We have 11 crystals of three elements. We want one with a maximum zone-centre phonon frequency without LO shift of 80.1 cm⁻¹, give or take 10.0 cm⁻¹. Each candidate is calculated separately with r2SCAN in GPAW. From earlier calculations, we already know the bulk modulus of each candidate. Here they are.

| candidate | bulk modulus (GPa) |
|---|---|
| NaAlGe (half-Heusler) | 50.8 |
| AlGaCu (half-Heusler) | 104.3 |
| ZrTaC2 (P4/mmm) | 280.6 |
| LiPd2Ge (Heusler) | 135.0 |
| LiGa2Ir (Heusler) | 142.2 |
| CsGeBr3 (cubic perovskite) | 26.4 |
| LiPd2Sn (Heusler) | 116.9 |
| Hg2TeSe (R3m) | 44.0 |
| Ca3AsI3 (Pm-3m) | 32.9 |
| Li2InNi (F-43m) | 61.4 |
| Li2CuPb (F-43m) | 50.2 |

Earlier results give us a hint for crystals of three elements. Those with a higher bulk modulus mostly have a higher maximum zone-centre phonon frequency without LO shift as well. We let this guide the choice. We calculate Ca3AsI3 first and get 183.0 cm⁻¹. Too high. We move to CsGeBr3, whose bulk modulus is lower at 26.4 GPa. That gives 84.7 cm⁻¹. That is close enough to the target. This crystal is the one, and it took two runs to find.